# Finding the wanted band gap among crystals that contain indium

Using r2SCAN+D4 in the unnamed plane-wave code, we calculate the band gap of 11 crystals that contain indium one at a time until one lies within 0.06 eV of 0.85 eV. All structures had been relaxed beforehand with PBE. The following table gives the known mean atomic mass for each candidate.

| candidate | structure | mean atomic mass (u) |
|---|---|---|
| In3Sb2As | C222 | 110 |
| Ga5In3Sb8 | Pm | 104 |
| AlIn3As2P2 | Pmm2 | 73 |
| InCuO2 | P6_3/mmc | 53 |
| Ga3InO6 | R3 | 42 |
| AlIn3P4 | Amm2 | 62 |
| In3Sb2As | I-4m2 | 110 |
| GaIn2N3 | Cm | 57 |
| In2O3 | R-3c | 56 |
| AlIn3As4 | Amm2 | 84 |
| GaIn2Sb2As | Cm | 103 |

Within crystals that contain indium, earlier results show that the band gap is mostly smaller when the mean atomic mass is higher. Candidates are chosen with this in mind.

The first candidate is AlIn3P4. Its band gap comes out as 1.40 eV. The value is too high. AlIn3As4, with a higher mean atomic mass of 84 u, comes next and gives 0.35 eV. The last two results, joined by a straight line, point to a mean atomic mass near 74 u. Running AlIn3As2P2, whose mean atomic mass of 73 u is the nearest among those left, gives 0.83 eV. This crystal meets the target of 0.85 eV, and the search stops here.